# Matching a desired formation energy within crystals of space group Pmm2

Which of 9 crystals of space group Pmm2 has a formation energy of -0.163 eV/atom, within 0.040 eV/atom? Candidates are calculated one at a time with LDA in VASP. The mean atomic mass is available for all candidates and appears in the following table.

```
candidate    mean atomic mass (u)
Ti2TaCu6Pt3                103.60
CsTiSeS                     72.95
TaGaCd2Bi4                 163.93
BePbSeS                     81.81
AlB3PN3                     16.55
TiNbW2Si4                   77.60
In3Au                      135.36
NiCu7Ag2Pt2                 92.45
BaSrZr2O6                   50.34
```

Among crystals of space group Pmm2, a higher mean atomic mass mostly goes with a higher formation energy. This is known from earlier results. We use it to choose the next candidate.

1. For In3Au, the first candidate, the formation energy is -0.018 eV/atom.
2. The result is above the target. A lower mean atomic mass is chosen next: Ti2TaCu6Pt3, with 103.60 u, which gives -0.175 eV/atom.

With -0.175 eV/atom, Ti2TaCu6Pt3 meets the target of -0.163 eV/atom. The search took two runs.